The task is to find, among 13 crystals that contain magnesium, a crystal whose formation energy is -0.501 eV/atom within 0.040 eV/atom. Each candidate is calculated in turn with PET-MAD-S 1.6, using UPET. The mean nearest-neighbour distance of every candidate is already known from earlier calculations. The table lists these values.

\begin{tabular}{lrr}
\hline
candidate & structure & mean nearest-neighbour distance (Å) \\
\hline
Mg10Al3Sn & Cm & 2.87 \\
MgZnHF3 & Cmcm & 1.85 \\
Mg5Cd5Se8S2 & Cm & 2.56 \\
MgIn2As & Cm & 2.76 \\
Rb2Mg2SbP & P4mm & 3.04 \\
Mg3Cd3Te2SeS3 & P31m & 2.54 \\
MgZn3P2S & P4/mmm & 2.47 \\
Mg3Ag & P6\_3/mmc & 2.99 \\
MgZn3Si2Sn2N8 & C2 & 1.87 \\
CaMg2Pb & P4/mmm & 3.23 \\
MgZn3Te4 & I-42m & 2.67 \\
MgCd4Te3Se2 & I-4m2 & 2.73 \\
RbMg2AsS & I-4m2 & 2.59 \\
\hline
\end{tabular}

For crystals that contain magnesium, earlier results link mean nearest-neighbour distance and formation energy: where the mean nearest-neighbour distance is larger, the formation energy is mostly higher. This trend guides the choice. For the first candidate, MgZnHF3, the result is -2.409 eV/atom. The result is too low. With a larger mean nearest-neighbour distance of 3.04 Å, Rb2Mg2SbP is next and gives -0.746 eV/atom. Linear estimate for the mean nearest-neighbour distance: about 3.22 Å. The nearest remaining candidate, CaMg2Pb at 3.23 Å, gives -0.115 eV/atom. The search ends without a match. From the results so far and the rule that guided the search, the wanted crystal should have a mean nearest-neighbour distance between 3.04 Å and 3.23 Å. None of the untried candidates falls in that range. The closest result is that of Rb2Mg2SbP, with -0.746 eV/atom.